Looking for a shear modulus of 71 GPa within 3 GPa among 9 crystals that contain nitrogen, calculating one candidate at a time with PBEsol+D3 in SIESTA.

Below is the volume per atom per candidate, as found in earlier calculations.

| candidate | structure | volume per atom (Å³) |
|---|---|---|
| ZnSiN2 | R3m | 10.33 |
| AlN | wurtzite | 10.41 |
| LiZnN | half-Heusler | 9.37 |
| MgGa2GeN4 | Pmm2 | 11.67 |
| MgBe2N2 | P-3m1 | 7.52 |
| MgGeN2 | R-3m | 9.51 |
| InAlN2 | P-4m2 | 12.77 |
| SiBPN4 | R3 | 11.90 |
| AlN | zinc blende | 10.42 |

Earlier work on crystals that contain nitrogen suggests a rule of thumb: where the volume per atom is larger, the shear modulus is mostly lower. We follow it here.

1. Run 1 is AlN (zinc blende), and the shear modulus comes out as 118 GPa.
2. The last result is above the target, so the search moves to a larger volume per atom. MgGa2GeN4, with 11.67 Å³, gives 82 GPa.
3. The linear estimate points to a volume per atom of about 12.05 Å³. Closest among the rest is SiBPN4, with 11.90 Å³. Result: 79 GPa.
4. Too high, so we chose InAlN2, with a larger volume per atom of 12.77 Å³. It gives 70 GPa.

That matches 71 GPa within the tolerance, so this is our crystal.